Among 12 crystals that contain germanium, a crystal with a minimum direct gap of 0.44 eV, within 0.10 eV, was sought. Candidates were calculated one after another using LDA in SIESTA. Before these calculations, the structures had been relaxed with PBEsol.

The table below gives the known mean atomic mass of each candidate.

| candidate | structure | mean atomic mass (u) |
|---|---|---|
| TiGeO4 | P6_3mc | 30.7 |
| ZnGeO3 | C2/m | 37.2 |
| Rb2GeSe3 | C2/m | 80.1 |
| SiGe3 | P-4m2 | 61.5 |
| GeC | wurtzite | 42.3 |
| Si2Ge | P-3m1 | 42.9 |
| SiGe5N8 | I-4 | 35.9 |
| Si2GeN4 | P2_1/m | 26.4 |
| SiGe | wurtzite | 50.4 |
| HfGe2N4 | Cc | 54.3 |
| Hf2SiGeO8 | P-4m2 | 48.8 |
| Ge3Sn3N8 | P-6 | 49.0 |

Among crystals that contain germanium, a higher mean atomic mass had mostly gone with a smaller minimum direct gap in earlier results, and the choice was guided by this.

The first candidate was ZnGeO3, with a minimum direct gap of 1.62 eV. To bring the value down toward the target, SiGe was taken next for its higher mean atomic mass of 50.4 u. The result was 0.41 eV. SiGe reached the target of 0.44 eV with a result of 0.41 eV.